**Finding the pressure that gives Mn3Ge (P6_3/mmc) a target lattice parameter a**

This section searches for the pressure at which Mn3Ge (P6_3/mmc) has a lattice parameter a of 5.012 Å, within 0.005 Å. The runs use PET-OMat-S in UPET 0.3.1. At present, the runs are limited to 0, 4, 8, 12 and 16 GPa.

The first run, at 0 GPa, gives 5.083 Å. It is known that pressure usually shortens the lattice parameters. With the current value too high, the next setting is 4 GPa, and it gives 5.051 Å.

Drawing a straight line through the last two results puts the target near 8.9 GPa. The closest setting on offer, 8 GPa, gives 5.031 Å. Following a straight line through the last two points, the target should be reached near 11.8 GPa. At 12 GPa, the closest available setting, the result is 5.010 Å. This is within the tolerance, so the search ends here.

The table below lists every run described above, in the order in which they were made.

```
pressure (GPa)  a (Å)
0               5.083
4               5.051
8               5.031
12              5.010
```